Selecting among crystals that contain calcium by density

Goal: a density of 5.394 g/cm³, within 0.200 g/cm³, among 16 crystals that contain calcium. Candidates are calculated singly with PBEsol in VASP. Each candidate comes with its mean atomic mass, which is already known:

```
candidate,structure,mean atomic mass (u)
CaCd3Ge,P4/nmm,90.0
CaPbO2,Pmma,69.8
CaCd2PbO4,P4/mmm,67.0
SrCaGe,Pnma,66.8
CaMoSO2,P4/mmm,40.0
SrCaNb2O6,Fm-3m,41.0
CaInGe,P-62m,75.8
CaYPS,P4/mmm,48.0
Ca2Ge,antifluorite,50.9
Ca2N,R-3m,31.4
CaRh2P2,I4/mmm,61.6
CaIn2,P6_3/mmc,89.9
Ca3SiS,Imma,36.1
CaMnNiP2,I-4m2,43.1
CaMn4ZnSe8,F-43m,68.4
Ca2HgSb,Heusler,100.6
```

The choice of candidate rests on a trend from earlier results for crystals that contain calcium. Those with a higher mean atomic mass mostly show a higher density.

We start with CaMn4ZnSe8 and obtain 5.060 g/cm³. The value falls short of the target. A crystal with a higher mean atomic mass is next, CaInGe with 75.8 u, and it gives 5.268 g/cm³. Its value matches the target of 5.394 g/cm³ within the tolerance, so this is the crystal we were looking for.